Using VASP with PBEsol, we search for the biaxial strain in the (0001) plane at which SiO2 (P3_221) has a volume per atom of 13.21 Å³, to within 0.04 Å³. Runs can be done at 0, +1.2, +2.4 and +3.6 %, but not at any setting in between or beyond.

The first run, at 0 %, gives 12.90 Å³.

The current result is too low. Given that stretching a crystal usually gives it more volume, the setting +1.2 % is the sensible next step, and it yields 13.19 Å³.

That falls close enough to 13.21 Å³, and the search is done.